# Finding a target density of states near the Fermi level among crystals of space group I4/mmm that contain rhodium

The task: find, among 12 crystals of space group I4/mmm that contain rhodium, a crystal whose density of states near the Fermi level is 1.44 states/eV per atom, within 0.04 states/eV per atom. Each candidate gets its own r2SCAN calculation in the unnamed plane-wave code.

For each candidate, the table gives the known mean atomic mass.

| candidate | mean atomic mass (u) |
|---|---|
| CaRh2P2 | 62 |
| Cu2PtRh | 106 |
| YRh2Ge2 | 88 |
| YRh2Si2 | 70 |
| SrRh2P2 | 71 |
| Pt5Rh3 | 161 |
| PtRhRu2 | 125 |
| PtRh3 | 126 |
| LaRh2Ge2 | 98 |
| Rh | 103 |
| BaRh2P2 | 81 |
| BaRh2As2 | 99 |

Earlier results for crystals of space group I4/mmm that contain rhodium show that those with a higher mean atomic mass mostly have a higher density of states near the Fermi level. We use this to guide the choice.

The first candidate is YRh2Si2. It gives 0.41 states/eV per atom.

Too low. A higher mean atomic mass should help, so we try PtRh3 (126 u) and get 1.43 states/eV per atom.

So this is the crystal we want. The search takes two runs in total.